**Selecting from crystals of space group P3m1 that contain carbon by elastic constant C33**

The question is which of 11 crystals of space group P3m1 that contain carbon reaches an elastic constant C33 of 176.4 GPa, with a tolerance of 6.0 GPa. Candidates are calculated individually with MACE-MPA-0 in MACE.

The following values of the formation energy come from earlier calculations on the candidates.

| candidate | formation energy (eV/atom) |
|---|---|
| Ta4PtSnC4 | 0.046 |
| Zr3Ta3Al2C4 | -0.671 |
| Zr2NbSiC4 | -0.016 |
| TiNb2SiC4 | -0.040 |
| TiNb2GeC4 | 0.070 |
| NbSi3Ge2C2 | 0.056 |
| ZnSiCS | -0.112 |
| NbV5C3N3 | -0.746 |
| WMoSiC | -0.065 |
| Ti3Al2Mo3C4 | -0.511 |
| CdGeCO | 0.276 |

The candidates are crystals of space group P3m1 that contain carbon. For such crystals of space group P3m1 that contain carbon, earlier results link a higher formation energy with a lower elastic constant C33 in most cases. The choice relies on this link.

Zr2NbSiC4 is calculated first and gives 219.0 GPa.

Above target. Next is TiNb2GeC4, chosen for its higher formation energy (0.070 eV/atom), with the result 143.0 GPa.

On a linear estimate, the target corresponds to a formation energy of about 0.032 eV/atom. Among the candidates not yet tried, Ta4PtSnC4 is closest with 0.046 eV/atom. Its result is 173.8 GPa.

The result matches the target of 176.4 GPa within the tolerance, so this crystal is the one sought.